A survey of crystals of space group P4/m in pursuit of a target minimum direct gap

One at a time, 12 crystals of space group P4/m are examined with PBE in VASP to find a crystal whose minimum direct gap comes to 1.2 eV, within 0.1 eV.

Earlier calculations provide the formation energy of each candidate, as listed below.

| candidate | formation energy (eV/atom) |
|---|---|
| Cs2SnPbI6 | −1.11 |
| Tl12Br8NF | −0.73 |
| Cs2GeSnI6 | −1.01 |
| Na2SnPbI6 | −0.85 |
| LiAg2SbI6 | −0.33 |
| LiCu2SbI6 | −0.10 |
| Na2TaNbO6 | −2.60 |
| LiAu2SbI6 | −0.11 |
| KNa2SbI6 | −0.90 |
| Sr2HfSnO6 | −2.81 |
| Sr2ZrSnO6 | −2.77 |
| Li2TaVO6 | −2.38 |

Previous results for crystals of space group P4/m reveal that the formation energy and the minimum direct gap tend to move in opposite directions, those with a higher formation energy mostly having a smaller minimum direct gap. This helps to narrow the search. Beginning with LiCu2SbI6, the minimum direct gap is found to be 0.3 eV. Since the value is too low, the next candidate should have a lower formation energy. Na2SnPbI6, with −0.85 eV/atom, gives 1.1 eV. This is the crystal the search was meant to find, and it took two runs to reach it.